Here the task is to find which biaxial strain in the (001) plane gives Si2GeO6 (C2) a volume per atom of 13.6 Å³, within 0.1 Å³, and PET-MAD-S 1.6 calculations in UPET do the work. Now, runs can be done at -1.5, 0, +1.5 and +3 %, but not at any other setting.

We start at 0 %, which gives 13.0 Å³. What we have so far is too low. Physics helps here: stretching a crystal usually gives it more volume. Following that, the next setting is +3 %, and it gives 13.6 Å³. That result is within the tolerance, and the search ends.